Locating a target minimum direct gap among crystals that contain phosphorus

Which of 8 crystals that contain phosphorus has a minimum direct gap of 1.120 eV, within 0.020 eV? We answer this by calculating candidates one by one with PBE in CP2K 2026.2. All structures were first relaxed with rev-vdW-DF2 and then used as they were. Below we list the mean atomic mass of all candidates, which is already known.

```
candidate        mean atomic mass (u)
Al2PCl (P-6m2)                  30.10
In2PCl (P-6m2)                  74.02
GaBP2 (P-6m2)                   35.62
Ga2PCl (P-6m2)                  51.47
NiPO3 (C2/m)                    27.53
Al2B4PN5 (Cm)                   16.52
NiPS3 (C2/m)                    37.17
InPb2PO6 (Pmm2)                 65.62
```

For crystals that contain phosphorus, a higher mean atomic mass mostly goes with a smaller minimum direct gap, as earlier results show. We use this to choose among the candidates. We begin with NiPO3, which gives 1.253 eV. This is too high, so we turn to a crystal with a higher mean atomic mass: NiPS3, with 37.17 u. It gives 0.920 eV. Joining the two most recent results by a straight line, the target should lie at a mean atomic mass of roughly 31.38 u. We therefore try Al2PCl (30.10 u) and obtain 1.122 eV. This is the crystal that was sought, so the search ends here.